Calculations with VASP 6.6.1 at the r2SCAN level are employed to determine the strain along [1-100] under uniaxial stress at which the uniaxial stress of Cs2TiF6 (P-3m1) equals -0.473 GPa within 0.080 GPa. It should be kept in mind that the available settings are limited to -2.4, -1.2, +1.2 and +2.4 %.

The opening run is made at +2.4 % and returns 0.798 GPa.

The result so far was too high, and since more stretching needs more tensile stress, the next run used -1.2 %, which gave -0.429 GPa. This value is within the tolerance of the target, so no further runs were needed, and the search was complete after two runs.